Calculations with PET-OMAD-S in UPET were used to determine at which strain along [110] under uniaxial stress the uniaxial stress of ZrTiO4 (I-4m2) came to 1.7 GPa, within 0.3 GPa. Runs could be performed only at -2.4, -1.2, +1.2 and +2.4 %.

The first run, at -1.2 %, gave -1.5 GPa. The value so far was too low. Since more stretching needs more tensile stress, the next run used +2.4 %, which gave 3.1 GPa. A straight line through the last two runs reached the target at about +1.3 %. The nearest available setting was +1.2 %, which gave 1.6 GPa. That value was close enough to 1.7 GPa, and no further runs were made. In total the search took three runs.

Each run described above appears in the table below, ordered by when it was made.

| strain (%) | uniaxial stress (GPa) |
|---|---|
| -1.2 | -1.5 |
| 2.4 | 3.1 |
| 1.2 | 1.6 |